Looking through crystals of four elements for a wanted effective electron mass

Candidates: 9 crystals of four elements. Wanted: an effective electron mass of 0.77 mₑ, allowing 0.03 mₑ. Each is calculated in turn with PW91 in Quantum ESPRESSO 7.5. These calculations use geometries relaxed earlier with PBE. Minimum direct gap for each candidate, from earlier calculations:

```json
[
  {"candidate": "Zn3GaInO6", "structure": "R3m", "minimum direct gap (eV)": 1.0},
  {"candidate": "Zr2HfTiO8", "structure": "Cm", "minimum direct gap (eV)": 3.0},
  {"candidate": "Y3Sc2GaN6", "structure": "P3m1", "minimum direct gap (eV)": 1.0},
  {"candidate": "Cs2GaAgCl6", "structure": "P-3m1", "minimum direct gap (eV)": 2.4},
  {"candidate": "ScInCu2O4", "structure": "P-3m1", "minimum direct gap (eV)": 1.0},
  {"candidate": "ZnBeTeSe", "structure": "P3m1", "minimum direct gap (eV)": 1.3},
  {"candidate": "Al2B3PN4", "structure": "Imm2", "minimum direct gap (eV)": 1.1},
  {"candidate": "ZnPbTeSe", "structure": "P3m1", "minimum direct gap (eV)": 0.9},
  {"candidate": "PbBPF10", "structure": "P-62m", "minimum direct gap (eV)": 6.0}
]
```

Guide for the search: among crystals of four elements, the minimum direct gap and the effective electron mass have mostly risen together in earlier results, a larger minimum direct gap going with a larger effective electron mass.

The first crystal calculated is PbBPF10, giving 1.26 mₑ. Since the last result is too high, tried Cs2GaAgCl6 (a smaller minimum direct gap, 2.4 eV) and got 0.76 mₑ. Match found: this is the crystal that was looked for. Search closed.